At what strain along [1-100] under uniaxial stress does the density of PtRhRu2 (P3m1) reach 14.345 g/cm³, within 0.004 g/cm³? Calculations with SevenNet-0 in SevenNet answer the question. Runs were possible at a fixed set of values, namely -3.6, -2.4, -1.2 and 0 %.

The first run, at 0 %, gives 14.287 g/cm³.

The value stands too low at this point. Because stretching a crystal usually lowers its density, the right move is clear. The search goes to -2.4 %. There it finds 14.344 g/cm³.

That is within the tolerance, so the search ends here.